## Identifying a crystal of suitable formation energy among crystals that contain titanium

The task is to identify which of 10 crystals that contain titanium reaches a formation energy of -2.33 eV/atom within 0.10 eV/atom. Calculations with PBE in ABINIT 10.8.3 treat one candidate at a time.

The following table reports the mean nearest-neighbour distance of each candidate from earlier calculations.

```
candidate           mean nearest-neighbour distance (Å)
Ti4ZnPbC2 (P-6m2)                                 2.342
ZrHfTi2O8 (C222)                                  1.998
HfTiPb2O6 (R3m)                                   2.072
ZrHfTi2O8 (P2)                                    1.922
HfTiPb2O6 (Fm-3m)                                 2.165
TiO2 (rutile)                                     1.958
TiAlRu2 (P4/mmm)                                  2.633
ZrTiSiSnO8 (I-4m2)                                1.845
TiWPC (P-6m2)                                     2.251
ZrTiSi4 (Amm2)                                    2.544
```

Earlier results for crystals that contain titanium show that those with a larger mean nearest-neighbour distance mostly have a higher formation energy. This guides the choice of candidates.

Starting with TiO2, the formation energy is found to be -3.02 eV/atom. Because the result is too low, HfTiPb2O6 (Fm-3m) is calculated next. Its mean nearest-neighbour distance of 2.165 Å is larger, and it yields -2.38 eV/atom. The crystal therefore meets the requirement, and no further candidate is examined.